Problem: for TiW3 (P2/m), which strain along [001] under uniaxial stress brings the density to 15.67 g/cm³ within 0.01 g/cm³? Each trial is a PET-MAD-S 1.6 calculation in UPET. The available settings are limited to -1.5, -0.75, 0, +0.75 and +1.5 %.

A first run at 0 % yields 15.58 g/cm³.

With the value too low and given that stretching a crystal usually lowers its density, the search moves to -0.75 %. Result: 15.62 g/cm³.

A straight line through the last two runs reaches the target at about -1.69 %. The nearest available setting is -1.5 %, which gives 15.67 g/cm³.

The result meets the target 15.67 g/cm³ within the tolerance, so no further run is needed.